Target: an ionisation energy of 5.03 eV, within 0.04 eV, among 8 films with (110) faces. Method: BLYP in VASP, one candidate per run. Before these calculations, the crystal structures had been relaxed with PBEsol. The band gap of each candidate is known from earlier calculations and is listed in the table below.

| candidate | crystal structure | film | band gap (eV) |
|---|---|---|---|
| BeSnP2(110) | I-42d | 7.6 Å | 0.75 |
| Al2AsP(110) | – | 8 Å, P at the surface | 1.37 |
| HfPtSn2Te8(110) | – | 11 Å, Hf at the surface | 0.30 |
| GaAlN2(110) | P4/mmm | 10.3 Å | 0.63 |
| Ge(110) | Ia-3 | 4.9 Å, H-capped | 1.38 |
| AlAs(110) | – | 8 Å, As at the surface | 1.27 |
| ScPdSb(110) | half-Heusler | 4.4 Å | 0.47 |
| Al2SbAs(110) | – | 8 Å, Sb at the surface | 0.65 |

Earlier results for films with (110) faces show that those with a larger band gap mostly have a higher ionisation energy. This guides the choice of the next candidate. AlAs(110) is calculated first, and its ionisation energy is 5.16 eV. Because the last result exceeds the target, BeSnP2(110) is taken next for its smaller band gap of 0.75 eV. Its result is 5.04 eV. The deviation is within the tolerance. The crystal sought has therefore been found after two runs.